The question is which of 14 tin-doped crystals has a substitution energy of 3.9 eV, within 0.2 eV. The substitution energy is calculated with PBE in VASP 6.6.1, one candidate at a time. The table below lists the candidates together with their distance to the site's neighbours, taken from earlier calculations.

```
candidate  crystal structure                      defect  mean distance to neighbours (Å)
AlP              zinc blende  Sn-doped, cell of 54 atoms                            2.539
Sc3In2N5                C2/m  Sn-doped, cell of 30 atoms                            2.270
AlNi2SbO6                 R3  Sn-doped, cell of 40 atoms                            2.098
YCuAs2                P4/nmm  Sn-doped, cell of 32 atoms                            2.624
AlBO3                   R-3c  Sn-doped, cell of 40 atoms                            2.213
TaNbO5                    Cm  Sn-doped, cell of 28 atoms                            2.078
ZrHf2TiN4               P2/m  Sn-doped, cell of 32 atoms                            2.355
AlInSbP                 P3m1  Sn-doped, cell of 36 atoms                            2.732
GaInSbAs                 R3m  Sn-doped, cell of 28 atoms                            2.777
CoNiSi4                 R-3m  Sn-doped, cell of 24 atoms                            2.641
NaBiH6                   R-3  Sn-doped, cell of 32 atoms                            1.860
AlInS3                   R32  Sn-doped, cell of 30 atoms                            2.702
Mg4SiGeO8               P3m1  Sn-doped, cell of 28 atoms                            2.433
HfTa2AlC2              P-6m2  Sn-doped, cell of 36 atoms                            3.066
```

Earlier results for tin-doped crystals show that those with a larger distance to the site's neighbours mostly have a lower substitution energy, and this trend guided the choice. A calculation for Sn-doped AlNi2SbO6, the first candidate, yields 4.6 eV. Since the value exceeds the target, the next candidate is Sn-doped AlBO3, whose distance to the site's neighbours is larger at 2.213 Å. Its result is 5.8 eV. The value for Sn-doped AlBO3 departs from the expected trend, and the distance to the site's neighbours is therefore not all that counts. As the value is above the target, Sn-doped AlP is chosen next for its larger distance to the site's neighbours of 2.539 Å, and it gives 2.0 eV. According to a linear estimate, the target corresponds to a distance to the site's neighbours of about 2.376 Å. The candidate closest to this among those left is Sn-doped ZrHf2TiN4 (2.355 Å), with a result of 6.3 eV. The straight line connecting the two most recent results reaches the target at a distance to the site's neighbours of about 2.458 Å, so Sn-doped Mg4SiGeO8, with 2.433 Å, is calculated next. It gives 3.8 eV. Its result meets the target of 3.9 eV within the tolerance, which identifies it as the crystal sought.